Target: a mean nearest-neighbour distance of 1.8642 Å for YNi2B2C (I4/mmm), within 0.0020 Å. Calculations with MACE-MPA-0 in MACE search over biaxial strain in the (110) plane. Only the settings -1.5, 0, +1.5 and +3 % are available for runs.

At 0 %, the result is 1.8583 Å.

It is known that stretching a crystal usually moves its atoms apart. With the current value too low, the next setting is +3 %, giving 1.8740 Å.

On a straight line through the last two points, the target lies at about +1.1 %. A run at the nearest setting, +1.5 %, gives 1.8655 Å.

That is close enough to 1.8642 Å, within tolerance, so no further run is made.